Using PBE in GPAW, candidates from 16 crystals of space group R-3m are calculated one after the other until one has a Debye temperature within 20.00 K of 179.76 K. Candidates and their known mean atomic mass:

| candidate | mean atomic mass (u) |
|---|---|
| Zr2TaB6 | 47.6 |
| ZrHf | 134.9 |
| Ti2MoB6 | 28.5 |
| K2HCl | 28.7 |
| CaPbF4 | 53.9 |
| Li4SeS | 23.1 |
| Sn2TeSe | 111.0 |
| KSbS2 | 56.2 |
| Y2MgB6 | 29.7 |
| AlCuO2 | 30.6 |
| SrPbF4 | 61.8 |
| RbKH2 | 31.6 |
| NbMo2B6 | 38.9 |
| BaPbF4 | 70.1 |
| AgAu | 152.4 |
| NaYS2 | 44.0 |

Among crystals of space group R-3m, a higher mean atomic mass has mostly gone with a lower Debye temperature in earlier results, so the choice is made with that in mind. A first calculation on Y2MgB6 returns 798.54 K. With the value too high, Sn2TeSe comes next for its higher mean atomic mass of 111.0 u, and it gives 228.70 K. Too high. Next is ZrHf, which has a higher mean atomic mass (134.9 u), giving 233.79 K. Moving on, since the result for ZrHf went away from the target and does not fit the tendency. The mean atomic mass does not settle everything. With the value too high, AgAu comes next for its higher mean atomic mass of 152.4 u, and it gives 172.14 K. Found it. This crystal meets the tolerance after four runs.